This memo describes a search among 16 crystals that contain iridium for a crystal whose density is 11.177 g/cm³, within 0.400 g/cm³. Each candidate is calculated in turn with PBEsol in VASP 6.6.1.

The known mean atomic mass of all candidates is listed below.

| candidate | structure | mean atomic mass (u) |
|---|---|---|
| NiIr | P-3m1 | 125.46 |
| ZnIr2B2 | I4/mmm | 94.29 |
| YCo2Ir3 | Cmmm | 130.57 |
| PtIr9 | P-6m2 | 192.51 |
| NiIr2SiGe2 | P3m1 | 102.75 |
| IrO2 | I4_1/amd | 74.74 |
| Ga12CoIr3 | Amm2 | 92.02 |
| TiCu2Ir | F-43m | 91.79 |
| Ir3Ge7 | Im-3m | 108.51 |
| GdIr3 | Cu3Au type | 183.48 |
| Ir3Mo7 | P3m1 | 124.83 |
| YAlIr | Imma | 102.70 |
| Ir3WO8 | R-3 | 74.04 |
| Al2CuIr | P4/mmm | 77.43 |
| ScIrSb | P-62m | 119.65 |
| MnAl5Co2PtIr | Pm | 69.50 |

The selection is guided by a trend seen in earlier results for crystals that contain iridium: a higher mean atomic mass mostly comes with a higher density.

1. The search begins with Al2CuIr. Its density is 9.778 g/cm³.
2. This is too low, so the next candidate has a higher mean atomic mass: TiCu2Ir, whose mean atomic mass is 91.79 u. It gives 11.526 g/cm³.

That value is close enough to 11.177 g/cm³, so this crystal is the one sought, found after two runs.